At what biaxial strain in the (0001) plane does the density of NbWSe4 (P-6m2) reach 7.58 g/cm³, within 0.02 g/cm³? Calculations with PBE+D3(BJ) in GPAW 26.7.0 answer this. Only 0, +1.2, +2.4 and +3.6 % can be used as settings.

At +2.4 %, the first result is 7.73 g/cm³.

The last result was too high. The choice of the next setting follows from the fact that stretching a crystal usually lowers its density. That setting is +3.6 %. It yields 7.58 g/cm³.

This is within the tolerance of the target. The search ends.